### The density of GeBi2Te2S2 (I-4m2) as a function of pressure

The question is at which pressure the density of GeBi2Te2S2 (I-4m2) reaches 7.063 g/cm³, within 0.040 g/cm³. Calculations with PET-MAD-S 1.6 in UPET answer it. Calculations are available only at 0, 2, 4, 6 and 8 GPa, so the answer must be chosen from these settings.

The search begins at 8 GPa with a value of 7.689 g/cm³. It is known that pressure raises the density. The present value is too high, so the search moves to 6 GPa and obtains 7.499 g/cm³. A straight line through the two latest results gives about 1.4 GPa for the target. The nearest available setting, 2 GPa, yields 7.067 g/cm³. This meets the target of 7.063 g/cm³ within the tolerance, and no further runs are needed.

A complete list of the runs, in the order they were made, appears in the table below.

| pressure (GPa) | density (g/cm³) |
|---|---|
| 8 | 7.689 |
| 6 | 7.499 |
| 2 | 7.067 |